# Search of crystals that contain iridium for a set value of mean nearest-neighbour distance

This section records a search among 10 crystals that contain iridium for one with a mean nearest-neighbour distance of 2.748 Å, with a tolerance of 0.010 Å. Candidates are calculated one after another with PET-MAD-S 1.6 using UPET. The table below gives the known mean atomic mass of each candidate.

| candidate | structure | mean atomic mass (u) |
|---|---|---|
| Ti2IrMoSi4 | Pm | 62.03 |
| IrWO5 | Amm2 | 65.15 |
| In4AuIr | R-3m | 141.41 |
| Ir3TeSe5 | Cm | 122.12 |
| SrIr2 | cubic Laves | 157.35 |
| VIrSi2 | Pmc2_1 | 74.83 |
| PtIrW2 | Pmm2 | 188.75 |
| Al2PtIr | Heusler | 110.32 |
| Al9Ir2 | P2_1/c | 57.03 |
| CaIrSi3 | I4mm | 63.31 |

The choice is guided by earlier results for crystals that contain iridium: within that group, those with a higher mean atomic mass mostly show a larger mean nearest-neighbour distance.

The search starts with Al2PtIr, which gives 2.630 Å. This is too low, so the next candidate has a higher mean atomic mass: Ir3TeSe5, with 122.12 u. It gives 2.498 Å. The value for Ir3TeSe5 departs from the target, contrary to expectation from its mean atomic mass. Other factors play a part, and the search proceeds. Since the result falls short of the target, SrIr2 is chosen next for its higher mean atomic mass of 157.35 u. Its value is 2.882 Å. On a straight line through the two latest results, the target corresponds to a mean atomic mass of about 145.06 u. Among the remaining candidates In4AuIr is nearest, with 141.41 u. Its value is 2.747 Å. That is within the tolerance: In4AuIr gives 2.747 Å, and four runs were needed in all.